### Searching among films that contain aluminium for a given ionisation energy

There are 8 films that contain aluminium to choose from. We want one whose ionisation energy is 5.13 eV, within 0.06 eV, and we calculate one candidate at a time with PBE in CP2K. Earlier calculations provide a useful starting point. The table lists the band gap of every candidate.

| candidate | crystal structure | film | band gap (eV) |
|---|---|---|---|
| SrAl2Si2(11-20) | – | 8 Å, Sr at the surface | 0.51 |
| La2AlFeO6(11-20) | R-3 | 11.1 Å | 0.58 |
| AlGaInAs3(010) | Imm2 | 4.2 Å | 1.35 |
| NbAlO4(100) | C2/m | 17.5 Å | 3.16 |
| ScAlN2(11-20) | R3m | 11.5 Å | 1.95 |
| AlBAs2(110) | C2/m | 3.5 Å | 0.29 |
| AlInAs2(11-20) | R3m | 8.4 Å | 1.25 |
| Sc5AlN6(100) | C2/m | 14.1 Å | 0.19 |

In earlier results for films that contain aluminium, crystals with a larger band gap mostly show a higher ionisation energy. The choice of candidate follows this trend.

1. First in line is NbAlO4(100). The calculated ionisation energy is 7.66 eV.
2. Too high. To bring the value down, we move to a smaller band gap. The next candidate is AlInAs2(11-20) with 1.25 eV, and it gives 5.16 eV.

This crystal meets the target of 5.13 eV. The search took two runs.